### Searching crystals of space group Cm for a chosen volume per atom

The goal here is to find, among 10 crystals of space group Cm, a crystal with a volume per atom of 13.53 Å³, within 0.80 Å³. Each candidate is calculated separately with PBE in VASP.

The table below lists the mean atomic mass of each candidate, which is already known.

\begin{tabular}{lr}
\hline
candidate & mean atomic mass (u) \\
\hline
Ga2In6SbAsP6 & 75.68 \\
Si5Ge2C3 & 32.17 \\
Zn2Al3GaO8 & 29.24 \\
Cd12TeSe9S2 & 93.81 \\
TaBiSe4 & 117.64 \\
ScAl2Ga2N5 & 30.84 \\
Lu2HfSiO7 & 60.77 \\
In5Sb2As2P & 99.84 \\
GaInB2Sb4 & 86.65 \\
WMo7N8 & 60.47 \\
\hline
\end{tabular}

We can narrow the search with a trend seen in earlier results for crystals of space group Cm: those with a higher mean atomic mass mostly also have a larger volume per atom.

We begin with Cd12TeSe9S2. Its volume per atom comes out as 29.65 Å³. That is too high. Moving to a lower mean atomic mass, we take Si5Ge2C3, whose mean atomic mass is 32.17 u. Its result is 14.04 Å³. This crystal is the one we were looking for, so the search ends after two runs.